Finding the biaxial strain in the (11-20) plane that gives AlCuO2 (P6_3/mmc) a desired band gap

To find out which biaxial strain in the (11-20) plane gives AlCuO2 (P6_3/mmc) a band gap of 2.10 eV, within 0.02 eV, we carry out a series of WC calculations in SIESTA 5.4.2. Calculations are available only at the following settings: -3.6, -2.4, -1.2 and 0 %.

Starting at 0 %, the result is 1.96 eV.
The opening run was placed at the edge of the range of settings. Its result fell short of the target, which leaves only the settings on one side to explore. Moving to −1.2 % gives 2.10 eV.
That is close enough to the target of 2.10 eV, and the search stops.